Here, 14 crystals that contain praseodymium are candidates for a volume per atom of 20.44 Å³, with a tolerance of 0.40 Å³. Their volumes per atom are calculated singly with PBEsol, run in VASP 6.6.1, until one fits. The mean atomic mass is already known for each candidate and is listed in the following table.

```
candidate	mean atomic mass (u)
PrNi2B2C (I4/mmm)	48.65
PrAl2Au2 (P4/nmm)	117.76
Pr2InGe2 (P4/mbm)	108.38
Pr3BePS4 (P-43m)	65.66
PrBC (I4mm)	54.58
LiPrSO (P4/nmm)	48.98
PrFeNi4 (P-6m2)	71.92
PrCdAg2 (Heusler)	117.27
Sr2PrSbO6 (Fm-3m)	53.39
PrBrO (P4/nmm)	78.94
PrCrSe3 (cubic perovskite)	85.96
Pr3InO (Pm-3m)	110.71
PrO (rock salt)	78.45
KPrH2 (P-3m1)	45.51
```

For crystals that contain praseodymium, earlier work suggests a general tendency: where the mean atomic mass is higher, the volume per atom is mostly larger as well. The search makes use of this. The search starts with PrCrSe3, which gives 22.12 Å³. With the value above the target, PrFeNi4 is chosen for its lower mean atomic mass of 71.92 u. Its result is 13.22 Å³. The target should lie near a mean atomic mass of 83.31 u, by a straight line through the last two results. PrBrO has 78.94 u, the nearest value left. The calculation gives 20.62 Å³. This crystal fulfils the requirement, and no further candidates need to be examined.